I searched 8 crystals of space group Cm for an effective electron mass of 0.153 mₑ, allowing 0.020 mₑ. The calculations were made with PBE in CP2K 2026.2, one candidate after another. Earlier calculations provide the minimum direct gap for all of the candidates, which I list here.

```
candidate,minimum direct gap (eV)
ZnCdSeS,0.965
Y2GeSnO7,3.379
LuScTa2Se8,0.749
Ga3InP4,0.895
NaLaZr2O6,3.806
YGaN2,1.856
InBN2,0.829
Zn2Cd4Te3Se3,0.447
```

In earlier results for crystals of space group Cm, the minimum direct gaps and effective electron masses mostly rise together, a larger minimum direct gap going with a larger effective electron mass. I used this when choosing among the candidates.

1. The search began with NaLaZr2O6, which gave 0.767 mₑ.
2. To bring the value down, the next crystal needed a smaller minimum direct gap. I took LuScTa2Se8, with 0.749 eV, and the result was 0.507 mₑ.
3. The result being too high, the next candidate was Zn2Cd4Te3Se3, which has a smaller minimum direct gap (0.447 eV). It gave 0.058 mₑ.

I regret that the search ended without finding a crystal that meets the requirement. By the rule that guided it and by the results obtained, the minimum direct gap of the wanted crystal should fall between 0.447 eV and 0.749 eV. No untried candidate lies in that interval. Of all the crystals computed, Zn2Cd4Te3Se3 came closest, with 0.058 mₑ.